Which of 11 crystals of space group P4/mmm has a longitudinal speed of sound of 5.78 km/s, within 0.10 km/s? The longitudinal speed of sound is determined for one candidate at a time with MACE using MACE-MPA-0. For all candidates the mean atomic mass is available in advance, as the following table shows.

```
candidate	mean atomic mass (u)
ZnFe2Co4Si	55.1
KYTi2O6	32.0
Mg2SnPBr3	62.6
Ba3ZrHf2O9	66.9
Ba2ZrNbO6	55.5
Ba2TaGaO6	62.1
Al5Co	32.3
CaZrAl2O6	28.1
MgTiAl2O6	22.2
TaAlW4Mo2	141.9
CaHf2PbO6	70.0
```

Since earlier results for crystals of space group P4/mmm show that those with a higher mean atomic mass mostly have a lower longitudinal speed of sound, the mean atomic mass of each candidate offered a guide to where its longitudinal speed of sound would lie. CaZrAl2O6 is taken as the first candidate and yields 8.78 km/s. The value lies above the target, which points to a candidate whose mean atomic mass is higher. For Ba3ZrHf2O9, with 66.9 u, the result is 6.16 km/s. The linear estimate points to a mean atomic mass of about 72.5 u, and among the crystals still available CaHf2PbO6, at 70.0 u, lies closest. It gives 5.83 km/s. As this result meets the target within the tolerance, this crystal is the one being looked for, and the search was complete after three runs.